At which thickness of a film with (001) faces does the work function of SrSi (Cmcm) reach 2.996 eV, give or take 0.008 eV? Calculations with r2SCAN+rVV10 in VASP can answer that. The crystal structures were relaxed beforehand with PBE, a different method from the one used for these values. Results can be obtained for 6.1, 8.1, 10.1 and 12.2 Å and nothing in between.

To begin with, a run at 8.1 Å gives 3.052 eV. That is too high, and a single run does not show which way to go, so the next run is at 6.1 Å. It gives 3.112 eV. Moving that way took the value away from the target. On the other side, at 12.2 Å, the run gives 2.948 eV. With the target caught between 8.1 Å and 12.2 Å, 10.1 Å is the natural next step. It gives 3.002 eV. With this result inside the tolerance, the search is complete after four runs.